To find which of 13 films with (001) faces reaches a density of states near the Fermi level of 0.62 states/eV per atom, to within 0.03 states/eV per atom, the candidates go through PBE calculations in CP2K one at a time. Earlier calculations give the mean nearest-neighbour distance of each candidate, as listed below.

```json
[
  {"candidate": "TiCu(001)", "crystal structure": "P4/nmm", "film": "11.9 Å", "mean nearest-neighbour distance (Å)": 2.602},
  {"candidate": "Ti2NbCN2(001)", "crystal structure": "Immm", "film": "9.1 Å", "mean nearest-neighbour distance (Å)": 2.099},
  {"candidate": "Ni3PdSi4(001)", "crystal structure": "–", "film": "11 Å, Pd at the surface", "mean nearest-neighbour distance (Å)": 2.297},
  {"candidate": "NbPS(001)", "crystal structure": "Immm", "film": "11.9 Å", "mean nearest-neighbour distance (Å)": 2.467},
  {"candidate": "Pt(001)", "crystal structure": "fcc", "film": "17.9 Å", "mean nearest-neighbour distance (Å)": 2.791},
  {"candidate": "ScSe(001)", "crystal structure": "rock salt", "film": "10.9 Å", "mean nearest-neighbour distance (Å)": 2.710},
  {"candidate": "TiAl3Ni(001)", "crystal structure": "–", "film": "10 Å, Ni at the surface", "mean nearest-neighbour distance (Å)": 2.520},
  {"candidate": "W2Mo(001)", "crystal structure": "Fmmm", "film": "13.5 Å", "mean nearest-neighbour distance (Å)": 2.696},
  {"candidate": "Ta2NbC3(001)", "crystal structure": "Immm", "film": "9.5 Å", "mean nearest-neighbour distance (Å)": 2.166},
  {"candidate": "Lu2Hf3Ge10(001)", "crystal structure": "–", "film": "9 Å, Lu at the surface", "mean nearest-neighbour distance (Å)": 2.705},
  {"candidate": "Pt2Mo(001)", "crystal structure": "Immm", "film": "8.4 Å", "mean nearest-neighbour distance (Å)": 2.728},
  {"candidate": "Ni2SiGe(001)", "crystal structure": "P2_1", "film": "9.4 Å", "mean nearest-neighbour distance (Å)": 2.313},
  {"candidate": "WSiGe(001)", "crystal structure": "Cmcm", "film": "9.2 Å", "mean nearest-neighbour distance (Å)": 2.555}
]
```

A pattern from earlier results for films with (001) faces helps here: those whose mean nearest-neighbour distance is larger mostly have a density of states near the Fermi level that is higher.

For TiCu(001), the first candidate, the result is 1.16 states/eV per atom.

The result lies above the target. We move to a crystal with a smaller mean nearest-neighbour distance, Ni2SiGe(001) (2.313 Å), and get 0.33 states/eV per atom.

A linear estimate from the last two results points to a mean nearest-neighbour distance near 2.414 Å. The closest remaining candidate is NbPS(001), with 2.467 Å, and its result is 0.31 states/eV per atom.

Here the rule of thumb fails: NbPS(001) takes the result away from the target. Clearly the mean nearest-neighbour distance is not the whole story, and the search goes on. Since the result is too low, the search turns to WSiGe(001), whose mean nearest-neighbour distance is larger at 2.555 Å. Its result is 0.61 states/eV per atom.

This crystal meets the target, and the search stops here.